Calculations with PBEsol in ABINIT are used to find the biaxial strain in the (001) plane at which the strain normal to the plane of CdSe (zinc blende) equals 1.1 % to within 0.2 %. Within this work, runs are possible at -1.6, -0.8, +0.8 and +1.6 % and at no other settings.

Starting at +1.6 %, the calculation gives -2.4 %.

It is known that a crystal that is stretched in a plane usually gets thinner across it. With the present value too low, the next run therefore uses -0.8 %, which yields 1.1 %.

With this value inside the tolerance, the search is complete after two runs.